We want to know at which strain along [0001] under uniaxial stress the transverse strain of Ni3Sn2S2 (R-3m) comes to 0.85 %, allowing a deviation of 0.08 %. Calculations with PBEsol in the unnamed plane-wave code give the answer. Calculations are available at -2.4, -1.2, +1.2 and +2.4 % and at no other settings.

The first run, at +2.4 %, gives −0.77 %. At this point the value is too low. It is known that a crystal that is stretched in one direction usually shrinks across it, so the search moves to +1.2 %. The result there is −0.40 %. A linear estimate from the last two runs puts the target near −2.9 %. The nearest setting we can use is −2.4 %. It gives 0.90 %. With 0.90 % at −2.4 %, the target is reached, and the search is complete.